This section looks at the strain normal to the plane of BaSrSi4 (I-4m2). We look for the biaxial strain in the (001) plane where it equals 0.531 %, within 0.060 %. All runs use PET-OMAD-S in UPET. The runs are limited to -1.5, -0.75, +0.75 and +1.5 %.

At +0.75 %, the first run gives -0.301 %. The value so far is too low. We know that a crystal that is stretched in a plane usually gets thinner across it. So the next run used -0.75 %. It gave 0.275 %.

The last two runs give a linear estimate of about -1.42 %. The nearest available setting is -1.5 %. It gives 0.553 %. So the target of 0.531 % is met within the tolerance. It took three runs.